Which pressure gives TiO2 (P4_2/nmc) a lattice parameter a of 3.312 Å, to within 0.003 Å? This is determined by calculations with PBEsol in VASP. Runs are possible at 0, 4, 8 and 16 GPa only.

Run 1, at 0 GPa: 3.366 Å. Value too high. The correction follows from the fact that pressure usually shortens the lattice parameters, so 8 GPa is run next and gives 3.337 Å. A straight line through the last two runs reaches the target at about 14.9 GPa. The nearest available setting is 16 GPa, which gives 3.312 Å. This is within the tolerance, and the search ends after three runs.